Which of 10 crystals of space group I4/mcm has a net spin moment per atom of 0.18 μB, within 0.04 μB? We calculate the net spin moment per atom one candidate at a time with PBEsol in VASP 6.6.1. The table lists the mean nearest-neighbour distance for each candidate, taken from earlier calculations.

| candidate | mean nearest-neighbour distance (Å) |
|---|---|
| MnCo2 | 2.20 |
| CaMnO3 | 1.98 |
| Mn2C | 2.07 |
| Co2Ru | 2.24 |
| RuPbO3 | 2.09 |
| MgMnO3 | 1.91 |
| MnZnO3 | 1.90 |
| CaRuO3 | 2.03 |
| EuTiO3 | 2.07 |
| SrMnO3 | 2.04 |

In earlier results for crystals of space group I4/mcm, the mean nearest-neighbour distance and the net spin moment per atom mostly rose together, with a larger mean nearest-neighbour distance matching a larger net spin moment per atom. This informs which candidate comes next.

Starting with SrMnO3, we obtain 0.00 μB. To raise the value, the next candidate has a larger mean nearest-neighbour distance. This is Mn2C at 2.07 Å, giving 0.19 μB. Mn2C meets the target with 0.19 μB, after two runs.